Target: a volume per atom of 25.7 Å³, within 0.3 Å³, for In4SbAs2P (Pmm2). Setting varied: share of In replaced by Ga. Method: MACE-MPA-0 in MACE 0.3.16. The accessible settings are limited to 0, 25, 50, 75 and 100 %.

The search starts at 0 %, which gives 30.3 Å³. An extreme setting was tried first and returned a value above the target. The search continues on the one side left, with 25 %, which gives 28.7 Å³. A straight line through the two latest results meets the target near 72 %, so the next run uses 75 % and gives 25.8 Å³. This matches the target within the tolerance. The search ends here, after three runs.